# Target mean nearest-neighbour distance within crystals of three elements: candidate search

The search covers 15 crystals of three elements, with a target mean nearest-neighbour distance of 2.8901 Å and a tolerance of 0.0400 Å. Calculations are made with SevenNet-0 in SevenNet, one candidate at a time.

The candidates are listed with their known mean atomic mass.

```
candidate,structure,mean atomic mass (u)
Zr4CN,P2/c,65.15
Sc3GaN4,C2/m,32.58
Hf2Si3N5,I4/mmm,51.13
Zr3TiO8,R-3m,37.46
TaNb2Ru9,P-3m1,106.37
Ag6AuPd,P4/mmm,118.83
Na3I2Cl,P-3m1,59.70
Ru8SiGe3,P-6m2,87.88
Co2CuO4,spinel,35.06
Si5Sn2C,Cm,48.73
Ta2V3Si,P6_3/mmc,90.47
Ta2Si3Ge,Amm2,86.46
Hf3SnO8,Cmmm,65.18
BaFe2As2,I4/mmm,79.77
Ti2Cu3Ag,P3m1,65.71
```

Among crystals of three elements, a higher mean atomic mass has mostly been found together with a larger mean nearest-neighbour distance in earlier calculations, and the search is guided accordingly. Co2CuO4 is calculated first, giving 1.9242 Å. This is too low, so a crystal with a higher mean atomic mass is taken next: Ta2V3Si, with 90.47 u. It gives 2.6168 Å. From a straight line through the two latest results, a mean atomic mass of about 112.33 u is expected. Of the remaining crystals, TaNb2Ru9 (106.37 u) is nearest, giving 2.7588 Å. Too low. A higher mean atomic mass is chosen next, that of Ag6AuPd (118.83 u), which yields 2.9131 Å. With four runs made in total, this crystal is identified as the one sought.